For Si4GeSn (Imm2), the question was which biaxial strain in the (001) plane would bring the density to 3.79 g/cm³, within 0.01 g/cm³. Runs with LDA in GPAW 26.7.0 were made to settle it. Runs could be carried out only at -2.25, -1.5, -0.75 and 0 %, so the search was restricted to these settings.

The search started with a run at -1.5 %, which gave 3.86 g/cm³. At this stage the value was too high. It is known that stretching a crystal usually lowers its density. The search therefore continued with -0.75 %, and the result was 3.83 g/cm³. A straight line through the last two runs reached the target at about +0.25 %. The nearest available setting was 0 %, which gave 3.79 g/cm³. The result was close enough to 3.79 g/cm³, within the tolerance, and the search stopped here.